The question now is which of 8 crystals that contain caesium has an effective electron mass of 0.381 mₑ, to within 0.020 mₑ. I calculate the effective electron mass with PBE+D3(BJ) in Quantum ESPRESSO 7.5, one candidate at a time. I should add that the structures themselves were relaxed earlier with PBEsol, not with the method used for these values. Here is the band gap of each candidate, as found in earlier calculations.

\begin{tabular}{lrr}
\hline
candidate & structure & band gap (eV) \\
\hline
Cs2LiGaCl6 & R-3m & 3.17 \\
Cs2HgTe2 & Pbam & 1.82 \\
Cs4NaLiGa2Cl12 & R3m & 3.26 \\
Cs2HgSe2 & Pbam & 1.96 \\
Cs2O & R-3m & 1.00 \\
Cs2NaGaCl6 & R-3m & 3.33 \\
Cs2HgS2 & Pbam & 2.33 \\
CsCl & rock salt & 5.04 \\
\hline
\end{tabular}

Among crystals that contain caesium, a larger band gap has mostly gone with a larger effective electron mass in earlier results, so I let that steer the search. The first candidate is Cs4NaLiGa2Cl12. It gives 0.787 mₑ. That is too high, so I turn to a crystal with a smaller band gap: Cs2O, at 1.00 eV. It gives 0.370 mₑ. This is close enough to the target of 0.381 mₑ, so I stop here with this crystal after two runs.